Here the task is to find, among 14 crystals with the wurtzite structure, a crystal whose minimum direct gap is 5.8 eV, with a tolerance of 0.2 eV. Each candidate is calculated separately with PBE0, running VASP. The geometries used here come from an earlier relaxation with PBE, which is a different method.

The table below lists the mean atomic mass of each candidate, which is already known.

```
candidate  mean atomic mass (u)
GaSb                      95.74
MgO                       20.15
CdS                       72.23
ZnTe                      96.49
BeSe                      43.99
AlN                       20.49
GaAs                      72.32
GaP                       50.35
InAs                      94.87
HgTe                     164.09
BeTe                      68.31
ZnS                       48.72
GeC                       42.32
CdSe                      95.69
```

Earlier results tell me that, for crystals with the wurtzite structure, the minimum direct gap mostly goes down when the mean atomic mass goes up. This guides which candidate I try next.

The first candidate is ZnTe. It gives 2.7 eV.

Too low, then. I move to BeSe, whose mean atomic mass is lower at 43.99 u, and get 5.7 eV.

The result lies within the tolerance of the target, which makes this the crystal I wanted.